Here is how I looked for the biaxial strain in the (0001) plane that brings the volume per atom of HfSn4Se10 (P-3m1) to 26.25 Å³, within 0.04 Å³. All runs used SevenNet-l3i5+D3(BJ) in SevenNet 0.13.0. The setup allows runs at -1.5, -0.75, 0, +0.75 and +1.5 %, but not at any other setting.

Starting at 0 %, the calculation gave 25.93 Å³.
With the current value too low, and given that stretching a crystal usually gives it more volume, the sensible next step was +0.75 %. It produced 26.10 Å³.
Drawing a straight line through the last two results puts the target near +1.41 %, so I went to the closest setting, +1.5 %, and got 26.26 Å³.
That was close enough, so the search ended after three runs.